## Screening crystals that contain gallium for a target effective hole mass

This brief records a search among 11 crystals that contain gallium for an effective hole mass of 0.61 mₑ (tolerance 0.02 mₑ). Each candidate is calculated in turn with GPAW 26.7.0 at the PW91 level. Prior to these calculations, all structures were relaxed using PBEsol.

Values of the band gap, known from earlier calculations, are listed for all candidates below.

```
candidate     structure  band gap (eV)
NaLiGa2Te4        P-42c          0.930
GaIn3P4           P-43m          0.826
AlGa2As2P         I-4m2          1.350
AlGaInAs3          Imm2          0.501
GaAlN2           Pmn2_1          3.040
AlGaCdS4            I-4          2.506
GaAl3N4              Cm          3.584
Al3GaIn2P6           Cm          1.462
Al4Ga2Sb3As3         Pm          0.452
YGa2InN4           P3m1          0.820
AlGa2N3            P3m1          2.506
```

In earlier results for crystals that contain gallium, the band gap and the effective hole mass mostly rise together, so that a larger band gap tends to accompany a larger effective hole mass. This informs the choice of candidate.

The search starts with NaLiGa2Te4, and the result is 0.41 mₑ. The value lies below the target. Moving to a larger band gap, the next choice is Al3GaIn2P6 (band gap: 1.462 eV), with the result 0.26 mₑ. Al3GaIn2P6 does not follow the expected trend: its result lies further from the target. This shows that band gap is not all that counts. The search continues. Being too low, the last result points to a larger band gap. GaAlN2, with 3.040 eV, is calculated next and gives 0.62 mₑ. This candidate satisfies the target within the tolerance, which completes the search after three runs.